The question is at which pressure the maximum zone-centre phonon frequency without LO shift of YNbO4 (Cmmm) reaches 788.3 cm⁻¹, within 2.0 cm⁻¹. I answered it with PBEsol calculations in VASP 6.6.1. For reference, the setup only allows runs at 0, 1.5, 3 and 4.5 GPa.

At 3 GPa, the first calculation comes out at 800.8 cm⁻¹. Too high. With only one point it isn't clear which way to move, so I tried 4.5 GPa next and got 808.5 cm⁻¹. Going by a straight line through the previous two points, the target should be near 0.6 GPa. At 0 GPa, the nearest setting on offer, the result is 784.4 cm⁻¹. With the target bracketed by 0 GPa and 3 GPa, the next setting is 1.5 GPa, between them. That gives 792.8 cm⁻¹. That's where the search stops, with no setting inside the tolerance. The target, 788.3 cm⁻¹, lies between what 0 GPa and 1.5 GPa give, and those two are neighbours. 0 GPa is the closer of the pair at 784.4 cm⁻¹, and linear interpolation puts the crossing near 0.7 GPa.